Searching crystals that contain carbon for a wanted transverse speed of sound

Among 11 crystals that contain carbon, we look for one whose transverse speed of sound comes to 3.618 km/s, with a tolerance of 0.090 km/s. We compute the transverse speed of sound candidate by candidate, using PBEsol in VASP 6.6.1. Each candidate's volume per atom is known from earlier calculations. The values are as follows.

```
candidate,volume per atom (Å³)
Cd2C (antifluorite),16.2
ZrV2C3 (I4/mmm),10.2
HfTiCN (P3m1),10.8
VWC2 (Pmm2),9.7
Hf2PC (P-3m1),14.8
V2AlC (R-3m),11.9
Ta2NbVC4 (Pmm2),10.5
ZrTaAlC (P-6m2),15.4
ZnCdC2N4 (R-3m),11.8
NbAlWC (P-6m2),13.7
V2C (P-3m1),10.6
```

The choice follows a trend from earlier results. In crystals that contain carbon, the transverse speed of sound is mostly lower when the volume per atom is larger. Our first calculation treats ZrV2C3 and gives a transverse speed of sound of 5.419 km/s. This is above the target, so we pick a crystal with a larger volume per atom next: Hf2PC, with a volume per atom of 14.8 Å³. It gives 2.703 km/s. Drawing a straight line through the last two points, we find the target at a volume per atom of roughly 13.3 Å³. We choose NbAlWC, whose volume per atom of 13.7 Å³ lies closest, and obtain 3.688 km/s. The search stops here, after three runs, because this crystal meets the target closely enough.